The question here is which biaxial strain in its plane gives GeP (single layer) an electron affinity of 4.22 eV, within 0.01 eV. It is answered by a series of LDA calculations in VASP. The crystal structures were relaxed beforehand with a different method, r2SCAN. Calculations are available only at the settings -1, -0.5, 0, +0.5 and +1 %.

At 0 %, the first calculation yields 4.28 eV. A second point is needed, as the value is too high but one run cannot show which way to go. At -0.5 %, the result is 4.25 eV. From the last two runs, a linear estimate puts the target at roughly -1.00 %. At -1 %, the nearest setting available, the result is 4.22 eV. This is close enough to the target of 4.22 eV, and the search stops.